# Setting the volume per atom of Rb2Se (antifluorite) by varying the biaxial strain in the (001) plane

The volume per atom of Rb2Se (antifluorite) depends on the biaxial strain in the (001) plane. Runs with MS2 in GPAW 26.7.0 are used to find where it comes to 43.70 Å³, within 0.06 Å³. Runs can only be done at -0.75, 0, +0.75 and +1.5 %. Nothing in between is available.

We start at 0 % and obtain 43.26 Å³. The value so far is too low. Since stretching a crystal usually gives it more volume, the next run moves to +1.5 %, which gives 44.08 Å³.

The linear estimate from the last two runs puts the target near +0.80 %. We run at +0.75 %, the closest setting, and obtain 43.67 Å³. That is close enough to the target of 43.70 Å³, so the search stops here after three runs.

All runs from this section appear below in the order of calculation.

| strain (%) | volume per atom (Å³) |
|---|---|
| 0 | 43.26 |
| 1.5 | 44.08 |
| 0.75 | 43.67 |